The aim is to find the strain along [0001] under uniaxial stress for which AlBN2 (P3m1) has a minimum direct gap of 4.7 eV, to within 0.1 eV. Calculations with PBEsol, carried out in VASP, serve this purpose. Calculations can be performed only at the following settings: -1.2, 0, +1.2 and +2.4 %.

The starting point is 0 %, which gives 5.0 eV. As the value is too high and the direction of change is not yet known, a second run at −1.2 % is performed, with a result of 5.1 eV. The value moved away from the target. The direction is therefore reversed, and a run at +1.2 % produces 4.9 eV. The last run approached the target but did not reach it. Continuing in the same direction, a calculation at +2.4 % returns 4.7 eV. The target is thereby reached within the tolerance, and the search closes after four runs.